The biaxial strain in the (001) plane at which ZnSe (zinc blende) reaches a chosen in-plane stress

We look for the biaxial strain in the (001) plane that brings the in-plane stress of ZnSe (zinc blende) to 0.702 GPa, allowing a deviation of 0.100 GPa. The runs are PBE calculations carried out in ABINIT. Calculations are available only at -2, -1, +1 and +2 %, so the answer has to be chosen from among these settings.

At -1 %, the first run gives a value of -0.753 GPa.

As the value we have is too low, we use the fact that more stretching needs more tensile stress to decide where to go next. This points to +1 %, for which the calculation gives 0.717 GPa. This is within the tolerance, so the search ends here after two runs.